Search across 10 crystals of space group Imm2. Target band gap: 1.371 eV ± 0.070 eV. Each candidate is run with HSE06 in VASP. These calculations start from structures relaxed with r2SCAN. Candidates with their known mean atomic mass:

| candidate | mean atomic mass (u) |
|---|---|
| ScGaCu2O4 | 38.22 |
| Li2GeSe3 | 53.90 |
| Ga5Sb3As2 | 86.37 |
| Al2GaAs3 | 58.08 |
| Lu4Cu4Se7S | 96.18 |
| ZnCdHgTe3 | 126.86 |
| Al2GaSbP2 | 51.23 |
| Ga2InAs2P | 72.51 |
| MgZn2Se2S | 57.51 |
| Cd3Te2Se | 111.90 |

Guide for the selection: in earlier results for crystals of space group Imm2, mean atomic masses and band gaps mostly move in opposite directions.

1. Starting point ScGaCu2O4, result 2.831 eV.
2. The result is above target, so Lu4Cu4Se7S, with a higher mean atomic mass of 96.18 u, is next. It gives 2.352 eV.
3. This is too high, so a crystal with a higher mean atomic mass comes next: ZnCdHgTe3, whose mean atomic mass is 126.86 u. It gives 1.072 eV.
4. A straight line through the last two results puts the target at a mean atomic mass of about 119.69 u. Closest remaining: Cd3Te2Se (111.90 u), giving 1.367 eV.

This crystal is the one the search was looking for.